# Effective electron mass across crystals that contain germanium

We look for a crystal among 12 crystals that contain germanium with an effective electron mass of 0.315 mₑ. A deviation of up to 0.020 mₑ is accepted. Each candidate is calculated separately with CP2K at the PBEsol level. Earlier calculations cover the minimum direct gap of each candidate. The values are collected in this table.

```
candidate           minimum direct gap (eV)
Hf2GeN4 (P2_1/m)                        1.5
Si2GeSnO8 (Imm2)                        2.1
ZrGeO3 (Amm2)                           2.9
ZrSiGeO6 (P2)                           4.6
Si2GeC3 (P6_3mc)                        3.2
Mg2GeSnS6 (R3)                          1.0
TiGeO4 (C2)                             4.1
GeO2 (P6_222)                           2.9
HfSiGe2O8 (Cmmm)                        2.0
TiSi2GeO8 (Immm)                        1.5
Mg2GeO4 (I-42d)                         3.1
HfTiGe2O6 (P4/mmm)                      1.7
```

Earlier results for crystals that contain germanium show a trend. Those with a larger minimum direct gap mostly have a larger effective electron mass. We use this to guide the choice.

1. Candidate 1 is ZrSiGeO6. It gives 0.798 mₑ.
2. The result is above the target. The next candidate should have a smaller minimum direct gap. We take Si2GeC3, whose minimum direct gap is 3.2 eV, and get 0.423 mₑ.
3. Too high. We move to a smaller minimum direct gap and try Mg2GeO4 (3.1 eV). The result is 0.336 mₑ.
4. This is too high. So we pick a crystal with a smaller minimum direct gap: ZrGeO3, at 2.9 eV. It gives 0.536 mₑ.
5. The result for ZrGeO3 moved away from the target, against the rule of thumb. So the minimum direct gap is not all that matters. Since the value is too high, we look for a smaller minimum direct gap. HfSiGe2O8 has 2.0 eV. It gives 0.305 mₑ.

This crystal matches the target within the tolerance. The search is done.